### Screening of films with (10-10) faces for ionisation energy

The search seeks, among 12 films with (10-10) faces, one with an ionisation energy of 11.565 eV to within 0.200 eV, calculating each candidate in turn with HSE06@PBE in GPAW 26.7.0. Structural relaxation preceded the calculations and was done with PBEsol. The table lists the band gap of each candidate as obtained in earlier calculations.

| candidate | crystal structure | film | band gap (eV) |
|---|---|---|---|
| AlIn5N6(10-10) | P31m | 15.6 Å | 1.4 |
| LiAgCl2(10-10) | R-3m | 6.5 Å | 2.7 |
| GaF3(10-10) | R-3c | 5.7 Å | 6.0 |
| ZrCdN2(10-10) | R-3m | 3.8 Å | 1.0 |
| BaSr2O3(10-10) | P-3m1 | 6.4 Å | 1.5 |
| BN(10-10) | wurtzite | 4.4 Å | 5.5 |
| GaSb(10-10) | wurtzite | 3.7 Å | 1.8 |
| Li3N(10-10) | P6/mmm | 15.6 Å | 1.9 |
| SiO2(10-10) | – | 7 Å, O at the surface | 4.0 |
| BaP2C(10-10) | R-3m | 6.0 Å | 0.5 |
| Ga5InN6(10-10) | P31m | 14.6 Å | 2.6 |
| Al3In3SbAs3P2(10-10) | P31m | 6.2 Å | 1.5 |

For films with (10-10) faces, earlier results indicate that the ionisation energy mostly rises with the band gap: a larger band gap usually means a higher ionisation energy. This informs the selection.

For ZrCdN2(10-10), the first candidate, the ionisation energy comes out as 5.078 eV.

To raise the result, BN(10-10), with a larger band gap of 5.5 eV, is calculated next: 6.544 eV.

Since the value is too low, GaF3(10-10) follows, with its larger band gap of 6.0 eV. The result is 11.617 eV.

The search ends here, as this crystal fulfils the requirement.